The question was which of 14 point defects in crystals that contain zinc would give a defect formation energy of 4.9 eV, with a tolerance of 0.2 eV. Candidates were calculated one after the other with SevenNet-0+D3(BJ) in SevenNet. The table below gives the outward shift of the neighbours for each candidate, taken from calculations made earlier.

| candidate | crystal structure | defect | mean outward shift of neighbours (Å) |
|---|---|---|---|
| Zn4CdS5 | R3m | Zn vacancy (site 1 of 4), cell of 29 atoms | −0.1 |
| Mg4ZnO5 | R-3m | Zn vacancy, cell of 39 atoms | 0.1 |
| ZnGeAs2 | I-42d | Ge vacancy, cell of 31 atoms | −0.5 |
| Mg2Zn5O7 | R3m | Zn-on-Mg antisite (site 1 of 2), cell of 42 atoms | 0.0 |
| ZnSnO3 | R32 | Sn vacancy, cell of 39 atoms | 0.2 |
| Zn3P2S8 | P-4n2 | S vacancy (3-fold site), cell of 25 atoms | 0.1 |
| Zn3CdO4 | P3m1 | Zn vacancy (site 1 of 3), cell of 31 atoms | 0.2 |
| Zn3CdHg3Te7 | R3m | Zn-on-Hg antisite (site 2 of 3), cell of 42 atoms | −0.2 |
| ZnCdSn2O6 | R3 | Cd vacancy, cell of 39 atoms | 0.0 |
| Mg3ZnO4 | Pm-3m | O vacancy (next to 4 Mg and 2 Zn), cell of 31 atoms | −0.1 |
| Mg3ZnF8 | Pmmm | Zn-on-Mg antisite (site 2 of 3), cell of 36 atoms | 0.0 |
| ZnCdO2 | R3m | O vacancy (next to 1 Cd and 3 Zn), cell of 27 atoms | 0.1 |
| MgZn4SeS4 | R3m | S vacancy (site 3 of 4), cell of 29 atoms | −0.2 |
| MgZnSn2O6 | R3 | Zn vacancy, cell of 39 atoms | 0.1 |

Among point defects in crystals that contain zinc, earlier results indicated that the defect formation energy was mostly higher where the outward shift of the neighbours was larger. The search was guided by this. The S vacancy in MgZn4SeS4 was taken first, and its defect formation energy came out at 4.2 eV. Since the value was too low, the next candidate had a larger outward shift of the neighbours. This was the Zn vacancy in Zn4CdS5, with an outward shift of the neighbours of −0.1 Å, and it gave 3.7 eV. Against expectation from the rule of thumb, the value for the Zn vacancy in Zn4CdS5 moved away from the target, so other factors besides outward shift of the neighbours played a part. The search was continued. Since the value was too low, the next candidate had a larger outward shift of the neighbours. This was the Zn-on-Mg antisite in Mg2Zn5O7, with an outward shift of the neighbours of 0.0 Å, and it gave 2.5 eV. The Zn-on-Mg antisite in Mg2Zn5O7 did not follow the rule of thumb, and its result ended further from the target. The outward shift of the neighbours therefore did not fully decide the outcome, and we carried on. Because the last result was too low, the Sn vacancy in ZnSnO3, with a larger outward shift of the neighbours of 0.2 Å, was calculated next and gave 9.9 eV. That was too high, so a crystal with a smaller outward shift of the neighbours came next: the Zn vacancy in Mg4ZnO5, whose outward shift of the neighbours was 0.1 Å. It gave 4.8 eV. With this result close enough to 4.9 eV, the search among the crystals was complete.